For Pb4SeS3 (R-3m), the biaxial strain in the (0001) plane is adjusted until the density comes to 7.906 g/cm³, within 0.020 g/cm³. The density is calculated with PBEsol in the unnamed code. Runs are available only at -4.5, -3, -1.5 and 0 %.

The first setting is -3 %. It gives 8.143 g/cm³. So far the result is too high. Because stretching a crystal usually lowers its density, the search moved to -1.5 %. That run gave 8.022 g/cm³. A straight line through the last two runs reaches the target at about -0.1 %. The nearest available setting is 0 %. It gives 7.910 g/cm³. This value lies close enough to the target of 7.906 g/cm³. The search is complete.